Which pressure gives Ti3GeC2 (P6_3/mmc) a density of 5.603 g/cm³, within 0.008 g/cm³? Each run is a PBEsol calculation in the unnamed plane-wave code. The available settings are 0, 1.5, 3 and 4.5 GPa, and no runs can be made at other values.

Initial setting 0 GPa gives 5.540 g/cm³.

The last result is too low, and pressure raises the density. The next run therefore uses 1.5 GPa and gives 5.583 g/cm³.

Not far enough yet. 4.5 GPa, further on, yields 5.667 g/cm³.

The target lies between the results at 1.5 GPa and 4.5 GPa, so the next run is at 3 GPa: 5.625 g/cm³.

The target of 5.603 g/cm³ falls between the results of two adjacent settings, 1.5 GPa and 3 GPa. Both miss the tolerance, so the search stops without a match. The best available is 1.5 GPa at 5.583 g/cm³. A linear estimate places the target at about 2.2 GPa.